This section traces a search for the pressure at which the lattice parameter b of LaCuS2 (P2_1/c) equals 7.0573 Å, within 0.0090 Å, based on PET-OMat-S+D3(BJ) calculations performed in UPET 0.3.1. Calculations are available only at the following settings: 0, 4, 8 and 16 GPa.

The search opens with a run at 0 GPa, which gives 7.2239 Å. The current value is too high, and the physics offers a clear guide here: pressure usually shortens the lattice parameters. Following this, the search turns to 4 GPa, where the value is 7.1651 Å.

The last two runs, joined by a straight line, point to roughly 11.3 GPa. At 8 GPa, the closest setting available, the value is 7.1248 Å. From a linear estimate based on the last two runs, the target should lie near 14.7 GPa. A run at the nearest available setting, 16 GPa, gives 7.0527 Å. With the result now inside the tolerance, the search ends. It required four runs in all.